Our goal here is a lattice parameter a of 3.202 Å for Sc2GaN3 (P-3m1), within 0.005 Å. We vary the share of Ga replaced by In and calculate each setting with PET-OMat-S+D3(BJ) in UPET 0.3.1. Here the calculations cover 0, 33.3, 66.7 and 100 % and no other settings.

Our first try is at 0 %, and it comes out at 3.135 Å. Starting at an end of the range, we get a value that is too low. That leaves one direction to search in. 66.7 % comes next and gives 3.200 Å. We are within the tolerance now, so we can stop. In total it takes two runs.